The aim is to find the biaxial strain in the (0001) plane at which MoSnSe2S2 (P3m1) has a density of 5.907 g/cm³, within 0.008 g/cm³. Method: PBE+D3(BJ) in GPAW. Runs are possible only at the following settings: -0.8, 0, +0.8 and +1.6 %.

At 0 % the result is 5.842 g/cm³. The value so far is too low. Since stretching a crystal usually lowers its density, the next setting is -0.8 %. It gives 5.902 g/cm³. This meets the target of 5.907 g/cm³ within the tolerance, and the search ends after two runs.